We search 9 films with (100) faces for an electron affinity of 2.471 eV, within 0.080 eV, running PBE in CP2K on a single candidate at each step. Before these calculations, we relax all crystal structures with PBEsol. The following table lists the band gap for each candidate, taken from earlier calculations.

| candidate | crystal structure | film | band gap (eV) |
|---|---|---|---|
| ZrHfO4(100) | Pmmn | 7.1 Å | 3.6 |
| Al5Sb2P3(100) | I-4m2 | 4.1 Å | 1.2 |
| LiCuS2(100) | Pnnm | 5.8 Å | 1.0 |
| Hf4P4C(100) | I4/mmm | 4.5 Å | 0.6 |
| Pb6TeSe2S3(100) | C2/m | 12.8 Å | 0.9 |
| PbO2(100) | Pbcn | 7.6 Å | 0.5 |
| Al2Ga3Sb4P(100) | Imm2 | 4.2 Å | 0.6 |
| YNbO4(100) | P2_1 | 10.2 Å | 2.8 |
| SiGe4Sn(100) | Imm2 | 6.1 Å, H-capped | 1.1 |

The choice follows a trend in earlier results for films with (100) faces: where the band gap is larger, the electron affinity is mostly smaller. A calculation on SiGe4Sn(100) opens the search and returns 3.519 eV. To bring the result down toward the target, we choose a larger band gap: Al5Sb2P3(100) with 1.2 eV, giving 3.898 eV. For Al5Sb2P3(100), the rule of thumb fails: the result moves away from the target. The band gap is therefore only a rough guide, and we keep searching. Since the value is too high, the next choice is YNbO4(100), with a larger band gap of 2.8 eV. The calculation returns 4.175 eV. With YNbO4(100), the result moves the wrong way despite the rule of thumb. Other factors besides the band gap matter, and the search goes on. To bring the result down toward the target, we choose a larger band gap: ZrHfO4(100) with 3.6 eV, giving 2.415 eV. The search therefore ends with this crystal as the one sought.